## Matching a desired maximum zone-centre phonon frequency without LO shift within a set of crystals that contain yttrium

We wish to identify which of 11 crystals that contain yttrium comes within 20 cm⁻¹ of a maximum zone-centre phonon frequency without LO shift of 549 cm⁻¹. Each candidate is calculated separately in MACE 0.3.16 with MACE-MPA-0.

The table below gives the mean atomic mass of each candidate, which is known in advance.

```
candidate      structure  mean atomic mass (u)
YScIn2O6              R3                    46
Y2ScAlO6             R-3                    35
YSc2In2N5            R3m                    48
YSc3Ga3In2Sb9       P31m                    98
Y3GaO              Pm-3m                    70
LaYO3                R3c                    55
YTlPdO4             I4mm                    66
YSc2GaN4          I4/mmm                    38
La3YN              Pm-3m                   104
La2YGaO6             R-3                    53
YV2BiO8              I-4                    44
```

It helps to know a trend seen in earlier results for crystals that contain yttrium: a higher mean atomic mass usually comes with a lower maximum zone-centre phonon frequency without LO shift. We rely on this trend when picking candidates.

For the first run we choose YScIn2O6, and obtain 580 cm⁻¹. Because this is too high, the next run is for YSc2In2N5, a crystal with a higher mean atomic mass (48 u). It yields 563 cm⁻¹. This is the crystal we were looking for, and the search ends here after two runs.